Goal: a minimum direct gap of 4.914 eV for Al2O3 (R-3c), within 0.010 eV, by varying the thickness of a film with (0001) faces. All runs use PBEsol in GPAW 26.7.0. Each run must use one of the following settings: 4.3, 8.7, 13 and 17.4 Å.

The search starts at 17.4 Å with a result of 4.949 eV. The first run used an end of the available range and gave a value above the target. Only settings on one side remain, so 8.7 Å is run next. It gives 4.882 eV. The target lies between the results at 8.7 Å and 17.4 Å, so the next run is at 13 Å, between them. It gives 4.917 eV. The tolerance is met, which completes the search after three runs.